Targeting a prescribed effective hole mass of CsSbP2O8 (P-3) via the strain along [0001] under uniaxial stress

At which strain along [0001] under uniaxial stress does CsSbP2O8 (P-3) attain an effective hole mass of 2.276 mₑ (tolerance 0.009 mₑ)? This is addressed with PBEsol calculations performed in VASP. Calculations are available only at the following settings: -1.6, -0.8, 0, +0.8 and +1.6 %.

The first run, at +0.8 %, gives 2.360 mₑ. Since the value is too high and its dependence on the setting is unknown, a second point at +1.6 % is calculated: 2.405 mₑ.

A straight line through the last two runs reaches the target at about -0.69 %. The nearest available setting, -0.8 %, gives 2.276 mₑ. With this result inside the tolerance, the search concludes after three runs.